### Determination of the biaxial strain in the (001) plane required for a given density of MgZn5O6 (Cm)

The question is at which biaxial strain in the (001) plane the density of MgZn5O6 (Cm) reaches 4.93 g/cm³, within 0.01 g/cm³. It is answered by calculations with PBE in VASP 6.6.1. At settings other than 0, +0.8, +1.6 and +2.4 %, no runs could be done.

The calculation at 0 % serves as a starting point and gives 5.00 g/cm³. The current result is too high, and stretching a crystal usually lowers its density. This fixes the side on which the next setting is chosen. At +1.6 % the calculation gives 4.92 g/cm³. This lies within the tolerance, and the search ends after two runs.